This search covers 13 crystals of space group P3m1 and looks for an effective electron mass of 0.801 mₑ within 0.030 mₑ, using PBE as implemented in FLEUR MaX-R8.1 for one candidate after another.

The table below lists the band gap of each candidate, taken from earlier calculations.

| candidate | band gap (eV) |
|---|---|
| YScGaN3 | 0.9 |
| YScInN3 | 1.2 |
| Pb2SeS | 1.3 |
| ScAl2GaN4 | 2.9 |
| LuScO3 | 3.5 |
| Sr3SiSe | 0.5 |
| GaInP2 | 0.7 |
| ScAl2InN4 | 1.6 |
| ZnSnTeSe | 0.4 |
| SiSnC2 | 1.1 |
| LiAgF2 | 1.7 |
| Al4As3P | 1.7 |
| YScAlN3 | 0.4 |

Earlier results tell us that for crystals of space group P3m1, the effective electron mass is mostly larger when the band gap is larger. That guides the choice here.

We start with Pb2SeS, which gives 0.315 mₑ. The result is below the target. We move to a larger band gap and pick ScAl2GaN4 (2.9 eV), which gives 1.002 mₑ. That is too high, so next we take a crystal with a smaller band gap: LiAgF2, whose band gap is 1.7 eV. It gives 0.788 mₑ. The result lies within the tolerance, so this crystal is the one we wanted.